Biaxial strain in the (001) plane as a control on the in-plane stress of CsCSN (Pnma)

For CsCSN (Pnma), the question is which biaxial strain in the (001) plane yields an in-plane stress of 0.200 GPa within 0.020 GPa. Calculations with PBEsol, carried out in Quantum ESPRESSO, provide the answer. No settings other than -1, -0.5, +0.5 and +1 % were considered in the runs.

A first calculation at −0.5 % gives a value of −0.093 GPa.

The current value is too low, and the physics offers a clear guide here: more stretching needs more tensile stress. Following this, the search turns to +1 %, where the value is 0.192 GPa.

That result is close enough to the target, so no further runs are needed. In total the search took two runs.